Target: a lattice parameter a of 3.9492 Å for LaZn (CsCl type), within 0.0100 Å. The setting varied is share of Zn replaced by Mg, and each run is carried out with PET-MAD-S 1.6 in UPET. Runs are possible at 0, 25, 50, 75 and 100 % and at no other setting.

We start at 50 %, which gives 3.8658 Å. The result falls short of the target. To establish the direction, a further run is made at 25 %, returning 3.8023 Å. Drawing a straight line through the two most recent points suggests about 83 %. The closest setting that can be used is 75 %, yielding 3.9291 Å. The last step went the right way but not far enough, so the next run is at 100 %. It gives 3.9823 Å. As the neighbouring settings 75 % and 100 % bracket 3.9492 Å but both miss the tolerance, the search closes without a result. The nearest value is 3.9291 Å, obtained at 75 %, and a straight line between the two results meets the target at approximately 84 %.